# Finding a crystal with a chosen shear modulus among crystals that contain cadmium

To find which of 10 crystals that contain cadmium has a shear modulus of 16.9 GPa within 0.7 GPa, candidates are calculated one at a time with Stillinger-Weber in LAMMPS. The candidates and their volume per atom, as found in earlier calculations, are as follows.

```json
[
  {"candidate": "Cd4TeSeS2 (Amm2)", "volume per atom (Å³)": 27.662},
  {"candidate": "ZnCdSeS (Pmm2)", "volume per atom (Å³)": 23.747},
  {"candidate": "ZnCd2HgS4 (Pc)", "volume per atom (Å³)": 23.563},
  {"candidate": "Cd2HgS3 (Imm2)", "volume per atom (Å³)": 24.934},
  {"candidate": "Cd5TeSe4 (Imm2)", "volume per atom (Å³)": 28.858},
  {"candidate": "ZnCdSe2 (I-42d)", "volume per atom (Å³)": 25.117},
  {"candidate": "Zn2Cd3Hg5Te10 (P1)", "volume per atom (Å³)": 32.638},
  {"candidate": "Zn2CdHgS4 (P3m1)", "volume per atom (Å³)": 22.237},
  {"candidate": "Zn2CdHgTe4 (I-4)", "volume per atom (Å³)": 30.995},
  {"candidate": "ZnCd5Se4S2 (R3)", "volume per atom (Å³)": 25.826}
]
```

For crystals that contain cadmium, earlier results suggest that the shear modulus is mostly lower where the volume per atom is larger. The choice of candidates follows this trend.

Starting with ZnCdSeS, the shear modulus comes out at 36.4 GPa. To bring the value down, a crystal with a larger volume per atom is chosen: Zn2Cd3Hg5Te10, at 32.638 Å³. It gives 17.0 GPa. That matches the target of 16.9 GPa, and the search stops with this crystal.